Goal: find the thickness of a film with (001) faces at which the mean nearest-neighbour distance of CoNiSi2 (P2_1) equals 2.3011 Å to within 0.0009 Å. Method: SevenNet-0 calculations in SevenNet 0.13.0. Only the following settings can be used in a run: 4.5, 8.9, 13.4 and 17.9 Å.

Starting at 17.9 Å, the calculation gives 2.3103 Å. The result of the first run, made at the edge of the range of settings, was above the target. This leaves settings on one side only. Of these, 13.4 Å is run next, with the result 2.3072 Å. The target is not yet reached, but the direction is correct. The next setting is 4.5 Å, which gives 2.2913 Å. The target is between what 4.5 Å and 13.4 Å give. The next setting, 8.9 Å, lies between them and gives 2.3011 Å. With 2.3011 Å at 8.9 Å, the target of 2.3011 Å is met.

The table below lists all runs described above, in the order in which they were made.

| thickness (Å) | mean nearest-neighbour distance (Å) |
|---|---|
| 17.9 | 2.3103 |
| 13.4 | 2.3072 |
| 4.5 | 2.2913 |
| 8.9 | 2.3011 |